At what biaxial strain in the (001) plane does SiO2 (rutile) have a minimum direct gap of 5.038 eV, to within 0.040 eV? I find out with calculations in VASP 6.6.1, using PBE. Calculations can be done at -2.4, -1.2, 0, +1.2 and +2.4 % and at no other settings.

The first run, at -2.4 %, gives 5.414 eV.

The first run used a setting at one end of the available range, and its result was too high. Only the settings on one side of it are left, so I run 0 % next. It gives 5.013 eV. With this value inside the tolerance, the search is complete after two runs.